The question here is which of 12 crystals of space group Pna2_1 has a band gap of 1.84 eV, to within 0.08 eV. I calculated the band gap of the candidates one after another with PBE, using Quantum ESPRESSO 7.5.

From earlier calculations, I compiled the volume per atom of all candidates, as listed below.

| candidate | volume per atom (Å³) |
|---|---|
| MnSiN2 | 10.8 |
| ZnSiN2 | 10.5 |
| MgSiAs2 | 24.1 |
| LiP5 | 19.4 |
| MgSiP2 | 21.3 |
| LiInSe2 | 27.1 |
| MgSiSb2 | 31.0 |
| LiGaO2 | 11.1 |
| ScAlN2 | 12.4 |
| NaGaO2 | 13.7 |
| MgGeN2 | 12.1 |
| MgSiN2 | 10.9 |

Among crystals of space group Pna2_1, a larger volume per atom has in earlier calculations mostly gone together with a smaller band gap, and I relied on this to choose the next candidate.

The first candidate was MgSiAs2, for which I obtained a band gap of 1.38 eV.

The result lies below the target, which calls for a smaller volume per atom. I took MgSiP2, at 21.3 Å³, and its calculation gave 1.84 eV.

The crystal thus meets the criterion, and the search was complete after two runs.